## Exercise: finding a target longitudinal speed of sound among crystals of space group R3m that contain silver

The task is to find, among 12 crystals of space group R3m that contain silver, one with a longitudinal speed of sound of 4.309 km/s within 0.050 km/s. Candidates are calculated one after another using EAM in LAMMPS. Earlier calculations give the volume per atom of each candidate, as listed in the table below.

| candidate | volume per atom (Å³) |
|---|---|
| TiAl2Ag | 17.139 |
| Co2CuAg | 13.095 |
| Al2CuAg | 15.669 |
| Cu2AgPt | 13.851 |
| CoNi3Ag4 | 14.438 |
| Al3CuAg | 15.848 |
| NiCu2Ag | 13.345 |
| Al2CoAg | 15.329 |
| Al2Cu2Ag | 15.005 |
| Al3Cu3Ag | 14.876 |
| Al3NiAg | 15.728 |
| Al2CuAg2 | 15.964 |

For crystals of space group R3m that contain silver, previous calculations suggest that the volume per atom and the longitudinal speed of sound tend to rise together. We choose the next candidate on that basis. For Al2CuAg, the first candidate, the calculated longitudinal speed of sound is 5.127 km/s. The result is above the target, so we move to a crystal with a smaller volume per atom. We choose Cu2AgPt (13.851 Å³), which gives 3.891 km/s. A linear estimate from the last two results suggests a volume per atom of about 14.466 Å³. Among those left, CoNi3Ag4 is nearest, with 14.438 Å³. Its result is 4.371 km/s. After three runs, the search stops without a match. Judging by the results so far and the rule that guided the search, the crystal we want should have a volume per atom between 13.851 Å³ and 14.438 Å³, but none of the untried candidates falls in that range. The closest result was that of CoNi3Ag4, at 4.371 km/s.